The aim here is to find the pressure at which Cs2SrV4O12 (P4/mmm) has a lattice parameter a of 7.7751 Å, to within 0.0100 Å, using PBEsol in Quantum ESPRESSO. The calculations are limited to a fixed set of settings, namely 0, 1.5, 3 and 6 GPa.

We start at 0 GPa, which gives 7.8942 Å.
It is well established that pressure usually shortens the lattice parameters. With the current value too high, the sensible next choice is 1.5 GPa, and it yields 7.8314 Å.
A straight line through the last two runs reaches the target at about 2.8 GPa. The nearest available setting is 3 GPa, which gives 7.7776 Å.
That is within the tolerance, so the search stops here.